For Ni3Sn2Sb2 (Cm), the biaxial strain in the (001) plane giving a mean nearest-neighbour distance of 2.5694 Å within 0.0020 Å is sought through PBEsol calculations in VASP. Within this study, simulations are restricted to -2.4, -1.6, -0.8 and 0 %.

At -2.4 %, the initial calculation yields 2.5345 Å.

Physical reasoning sets the next step: stretching a crystal usually moves its atoms apart. As the value is too low, the search continues at -1.6 % and obtains 2.5451 Å.

The linear estimate from the last two runs is about +0.23 %. At 0 %, nearest to it, the result is 2.5688 Å.

This value is within the tolerance, and the search stops here after three runs.

The complete sequence of calculations is summarized in the following table, in order of execution.

| strain (%) | mean nearest-neighbour distance (Å) |
|---|---|
| -2.4 | 2.5345 |
| -1.6 | 2.5451 |
| 0 | 2.5688 |